This search looks for the biaxial strain in the (10-10) plane that gives Li4GaAu2Pb (R3m) a density of 8.719 g/cm³, within 0.010 g/cm³. All runs use MACE-MPA-0 in MACE 0.3.16. Calculations can be done for -3, -2, -1 and 0 % and for no other settings.

At 0 %, the first calculation gives 8.538 g/cm³. Stretching a crystal usually lowers its density. The value so far is too low. So -2 % is tried next. It gives 8.715 g/cm³. The value is within the tolerance. The target was 8.719 g/cm³. Runs made: two runs.